Using UPET with PET-MAD-S 1.6, candidates from 10 crystals that contain rubidium are calculated one by one until one has a transverse speed of sound of 1.716 km/s within 0.030 km/s. Each candidate's volume per atom, known from earlier calculations, is shown in the table.

| candidate | structure | volume per atom (Å³) |
|---|---|---|
| CsRb2KZr2F12 | P3m1 | 17.532 |
| Rb4ZnP2 | R-3m | 38.288 |
| Rb2K2ZnP2 | R3m | 36.178 |
| RbZnBi | P4/nmm | 33.122 |
| RbPb2PBr2 | P-6m2 | 32.333 |
| RbKCd2F6 | Fm-3m | 16.946 |
| CsRbF2 | P4/mmm | 24.943 |
| Cs3RbF4 | Pm-3m | 26.148 |
| CsRbMg2F6 | P4/mmm | 14.079 |
| CsRbSCl6 | P4/nmm | 28.838 |

The choice is guided by earlier results for crystals that contain rubidium: where the volume per atom is larger, the transverse speed of sound is mostly lower.

1. For RbKCd2F6, the first candidate, the transverse speed of sound is 2.392 km/s.
2. With the value too high, Cs3RbF4 is tried next for its larger volume per atom of 26.148 Å³. Result: 1.639 km/s.
3. Drawing a straight line through the last two points suggests a volume per atom of roughly 25.207 Å³, so CsRbF2 (24.943 Å³) is next. It gives 1.710 km/s.

That matches the target of 1.716 km/s, so this is the crystal the search was looking for. Total: three runs.